### Rb2BrF (P4/mbm): strain along [100] under uniaxial stress required for a target transverse strain

At what strain along [100] under uniaxial stress does the transverse strain of Rb2BrF (P4/mbm) come to 0.139 %, within 0.010 %? This is settled by calculations with PBE in the unnamed code. No settings other than -1, -0.5, +0.5 and +1 % were accessible to the calculations.

Starting at +1 %, the result is -0.130 %. It is known that a crystal that is stretched in one direction usually shrinks across it. As the current value is too low, the next run uses -0.5 % and gives 0.068 %.

Drawn through the last two runs, a straight line meets the target at about -1.04 %. The next run is at -1 %, the nearest setting, and gives 0.138 %. This is close enough to the target, and three runs suffice.